Finding the pressure that gives Sr2TiSnO6 (P4/mmm) its wanted band gap

We ask at which pressure the band gap of Sr2TiSnO6 (P4/mmm) reaches 3.467 eV, within 0.006 eV, and answer this with calculations using HSE06+D3(BJ)-ATM in the unnamed code. Before these calculations, the crystal structures had been relaxed with PBEsol. We restrict the runs to 0, 2, 4 and 8 GPa, and no intermediate settings are computed.

The first run, at 0 GPa, gives 3.450 eV. With the first run at the edge of the range and its value too low, every remaining candidate lies on one side. The search turns to 2 GPa and obtains 3.481 eV. Between the adjacent settings 0 GPa and 2 GPa, the result passes through 3.467 eV, but neither setting comes within the tolerance. Of the two, 2 GPa lies closer, giving 3.481 eV. Interpolating linearly, the target corresponds to roughly 1.1 GPa.